At which biaxial strain in the (0001) plane does TaWSiC (R3m) have a density of 12.142 g/cm³? A deviation of up to 0.020 g/cm³ is accepted. The search uses PBE calculations run in VASP 6.6.1. The set of accessible settings is limited to -2, -1, 0, +1 and +2 %.

The first run is made at -1 %. It gives 12.378 g/cm³. Status: the value is too high. Known relation: stretching a crystal usually lowers its density. Next setting: +1 %. Result: 12.178 g/cm³. Moving on in the same direction, the next run is at +2 %. The result is 12.097 g/cm³. Between +1 % and +2 % there is no further setting. Their results enclose the target of 12.142 g/cm³. Each result is outside the tolerance. The nearest is +1 %. It gives 12.178 g/cm³. The target would be reached at about +1.4 % on a straight line.